# Ga2GeTe4 (R3m): the biaxial strain in the (0001) plane that gives the wanted density

The biaxial strain in the (0001) plane at which the density of Ga2GeTe4 (R3m) reaches 6.56 g/cm³, within 0.01 g/cm³, is sought by calculations with LDA in CP2K. No settings other than -0.8, 0, +0.8 and +1.6 % were considered in the runs.

Starting at 0 %, a value of 6.64 g/cm³ is obtained. The result is too high, and stretching a crystal usually lowers its density. The next setting is therefore +0.8 %, for which 6.60 g/cm³ is obtained. The target is estimated at about +1.60 % by a straight line through the last two points. A run at +1.6 %, the nearest available setting, gives 6.56 g/cm³. This result lies within the tolerance, so no further runs are made.

For reference, the runs are collected below in chronological order.

| strain (%) | density (g/cm³) |
|---|---|
| 0 | 6.64 |
| 0.8 | 6.60 |
| 1.6 | 6.56 |